On the biaxial strain in the (0001) plane required for a given band gap of GaIn2P3 (P3m1)

For GaIn2P3 (P3m1), the biaxial strain in the (0001) plane is sought at which the band gap comes to 1.20 eV, within 0.01 eV. Each run is a calculation with GLLB-SC in GPAW. The crystal structures had been relaxed beforehand with PBEsol. The set of settings at which calculations were possible is limited to 0, +0.5, +1 and +1.5 %.

At 0 %, the initial run yields 1.32 eV.

A value that is too high at an extreme setting leaves only one direction open. Accordingly, +1 % was examined next, and it gave 1.24 eV.

A straight line through the preceding two runs meets the target at approximately +1.50 %. Since +1.5 % is the nearest setting available, the calculation is made there, giving 1.20 eV.

This lies within the tolerance around the target of 1.20 eV, and the search ends after three runs.